**Locating a wanted band gap among crystals that contain germanium**

This entry identifies which of 11 crystals that contain germanium has a band gap of 2.78 eV, within 0.20 eV. It calculates the band gap for one candidate at a time with HSE06 in the unnamed plane-wave code. Before these calculations, a relaxation with PBEsol fixed the crystal structures. The candidates and their known mean atomic masses are as follows.

```
candidate          structure  mean atomic mass (u)
GeSnO4                  Cmmm                    43
MgZnGe2O6                 R3                    33
Ge6Se7S5                  P1                    64
Mn3Ge2Pb              P6/mmm                    86
Hf2CoCuGe2               R3m                   104
CsGeI3      cubic perovskite                   117
Zn3GeO4               P4/mmm                    42
Si7Ge                   Pmm2                    34
Na6WGeO8                  P2                    33
LiGeBO4                  I-4                    22
Hf2SiGeSe2             P-4m2                   103
```

For crystals that contain germanium, earlier results link a higher mean atomic mass to a smaller band gap in most cases. The choice of the next candidate follows this trend.

The first result, for Hf2CoCuGe2, is 1.01 eV.

That is too low, so the next candidate has a lower mean atomic mass: Mn3Ge2Pb, with a mean atomic mass of 86 u. It gives 0.00 eV.

Against the rule of thumb, Mn3Ge2Pb lands further from the target. The mean atomic mass is not all that counts. Since the value lies below the target, the search picks GeSnO4, whose mean atomic mass of 43 u is lower. It gives 2.81 eV.

This matches the target of 2.78 eV, and the search ends after three runs.